Sought: the shear strain between [010] and [001] that gives Sr2HfRuO6 (C2/m) a mean nearest-neighbour distance of 2.1276 Å ± 0.0004 Å. Method: PBE. Program: the unnamed code. Calculations are available only at 0, +2.25, +4.5 and +6.75 %.

The search begins at 0 % with a result of 2.1218 Å. The value from the first run, taken at the outermost setting, was too low. This left one side of the range open, and +4.5 % was tried next, with the result 2.1274 Å. This meets the target within the tolerance. No further runs were made.